## What pressure gives Al2Ga2Se3S (P3m1) the lattice parameter a we want?

At which pressure does the lattice parameter a of Al2Ga2Se3S (P3m1) reach 3.6867 Å, give or take 0.0040 Å? Calculations with r2SCAN+D3(BJ) in GPAW can answer that. The choice is limited to the settings that can actually be calculated, namely 0, 1, 2, 3 and 4 GPa.

To begin with, a run at 2 GPa gives 3.6696 Å. The value so far is too low. Since pressure usually shortens the lattice parameters, the next setting to try is 1 GPa, which gives 3.6877 Å. That is within the tolerance, so the search ends here after two runs. Interpolated between the runs, the precise point for 3.6867 Å lies near 1.06 GPa.